## Biaxial strain in the (100) plane as a handle on the band gap of SiO2 (I-42d)

Using GLLB-SC in GPAW 26.7.0, we vary the biaxial strain in the (100) plane for SiO2 (I-42d) until its band gap comes to 10.38 eV, within 0.01 eV. The crystal structures were relaxed beforehand with HSE06. Keep in mind that runs can be done only at -1.2, 0, +1.2 and +2.4 %.

Starting at 0 %, we get 10.30 eV. Too low so far, and with one point the direction is unknown. The run at +1.2 % gives 10.20 eV. From the last two runs, a linear estimate places the target at about -1.0 %. At -1.2 %, the nearest available setting, we obtain 10.37 eV. That is within the tolerance, which ends the search after three runs.